At what pressure does the lattice parameter a of HfTiPb2O6 (P4/mmm) come to 3.9941 Å, within 0.0030 Å? This is settled by calculations with VASP using r2SCAN. It should be kept in mind that the available settings are limited to 0, 2, 4 and 8 GPa.

The opening run is made at 0 GPa and returns 4.0485 Å. The result so far was too high, and since pressure usually shortens the lattice parameters, the next run used 2 GPa, which gave 4.0343 Å. On a linear estimate the target lies at about 7.7 GPa, and at 8 GPa, the nearest setting available, one obtains 3.9951 Å. As this result falls within the tolerance around the target of 3.9941 Å, the search stopped at this point.